# Which pressure gives TaGaNi3Cu3 (Pmmm) the wanted mean nearest-neighbour distance

Search for TaGaNi3Cu3 (Pmmm): at what pressure is the mean nearest-neighbour distance equal to 2.482 Å, within 0.003 Å? Each run is a MACE-MPA-0 calculation in MACE. Runs are available only at 0, 4, 8 and 12 GPa.

Starting at 0 GPa gives 2.545 Å. The value so far is too high. Since pressure usually brings the atoms closer together, the next setting is 8 GPa. It gives 2.502 Å. A straight line through the last two runs reaches the target at about 11.7 GPa. The nearest setting available is 12 GPa. It gives 2.483 Å. Result: 12 GPa, with 2.483 Å. This meets the target.